# Searching among crystals of space group Cm that contain selenium for a chosen band gap

In this example we have 9 crystals of space group Cm that contain selenium and want to find one whose band gap is 1.481 eV, within 0.080 eV. The band gap is calculated for one candidate at a time, using mBJ in VASP. The structures used here were not relaxed with the same method but had been relaxed beforehand with r2SCAN. For each candidate the mean atomic mass is known in advance, as the following table shows.

| candidate | mean atomic mass (u) |
|---|---|
| Al3InSe6 | 66.96 |
| Cs4TeSe5 | 105.41 |
| Zn3Cd2SeS4 | 62.82 |
| Zn2Cd3Se2S3 | 72.21 |
| GeSnSb2Te4Se | 113.80 |
| Zn3HgSe2S2 | 77.35 |
| Zn3CdHg2Se6 | 98.63 |
| Bi3AsTe5Se | 141.88 |
| Zn4CdSeS4 | 58.11 |

For crystals of space group Cm that contain selenium, earlier results suggest that a higher mean atomic mass usually goes together with a smaller band gap. This gives us a useful hint about which candidate to try next.

For Zn4CdSeS4, the first candidate, the result is 3.070 eV.

To bring the value down toward the target, we pick a crystal with a higher mean atomic mass, namely Cs4TeSe5 with 105.41 u. It yields 1.464 eV.

That is close enough to 1.481 eV, which makes this crystal the one we wanted. We needed two runs to find it.